Suppose we need the band gap of Mg3Zn2Cd3O8 (Pmm2) to be 0.774 eV, within 0.009 eV. We find the biaxial strain in the (001) plane that achieves this by calculating with PBE in VASP at one setting after another. The available settings are -3, -1.5, 0, +1.5 and +3 %. Any answer therefore has to be one of these values.

We begin at +3 % and obtain 0.747 eV. With the starting setting at one extreme and its result too low, the remaining options all lay in one direction. Following that direction, 0 % was run next and gave 0.827 eV.

A linear estimate from the last two runs puts the target at roughly +2.0 %. The nearest setting available is +1.5 %, and the run there yields 0.790 eV. Neither +1.5 % nor +3 % gives a result within the tolerance, although the target of 0.774 eV lies between them and they are neighbours among the available settings. We therefore take +1.5 % as the closest, with 0.790 eV. If the result changed linearly between the two, the target would be reached at about +2.1 %.